At what biaxial strain in the (001) plane does the density of FeF3 (ReO3 type) reach 3.103 g/cm³, within 0.006 g/cm³? Calculations with PET-OMat-S in UPET 0.3.1 answer this. Calculations can be done for -0.8, 0, +0.8 and +1.6 % and for no other setting.

Start at 0 %. This gives 3.147 g/cm³. So far the result is too high. We know that stretching a crystal usually lowers its density. That points to +1.6 %, which gives 3.065 g/cm³. The linear estimate from the last two runs is about +0.86 %. We take +0.8 %, the nearest available, and obtain 3.103 g/cm³. This meets the target, 3.103 g/cm³, within the tolerance. The search took three runs.